### The biaxial strain in the (11-20) plane at which Mg (hcp) attains a specified mean nearest-neighbour distance

At which biaxial strain in the (11-20) plane does the mean nearest-neighbour distance of Mg (hcp) reach 3.12 Å, within 0.01 Å? This is determined here through PET-OMAD-S calculations in UPET. Only the settings -2.4, -1.6, -0.8 and 0 % are accessible to the calculations.

The search begins at 0 %, which gives 3.16 Å. At this stage the result is too high. It is known that stretching a crystal usually moves its atoms apart. The search therefore moves to −0.8 %, where the value is 3.14 Å.

A straight line through the last two runs reaches the target at about −1.60 %. The nearest available setting, −1.6 %, gives 3.12 Å. The target of 3.12 Å is met at −1.6 %, with 3.12 Å. The search took three runs.